We look for the biaxial strain in the (001) plane at which NiO2 (Fd-3m) has a mean nearest-neighbour distance of 1.881 Å. A deviation of up to 0.001 Å is accepted. The calculations use PBE in VASP. The available settings are limited to -3, -2, -1 and 0 %.

A first calculation at −2 % yields 1.876 Å.

The last value was too low. It is known that stretching a crystal usually moves its atoms apart. We therefore try −1 %. With this setting the result is 1.881 Å. That meets the target of 1.881 Å. No further runs are needed.